PBE+D3(BJ) calculations in VASP are used to find the share of Te replaced by Se at which the lattice parameter b of W3MoTe8 (Pm) equals 3.45 Å to within 0.01 Å. Runs are available at 0, 12.5, 62.5, 75 and 100 % and at no other settings.

At 0 %, the starting point, the calculation yields 3.49 Å. With the first run at a limit of the range and its value too high, the remaining choices all lie on one side. The run at 62.5 % yields 3.34 Å. The linear estimate from the last two runs is about 17 %. The nearest setting we can use is 12.5 %, and it gives 3.46 Å. That is within the tolerance, and the search stops here, after three runs in total.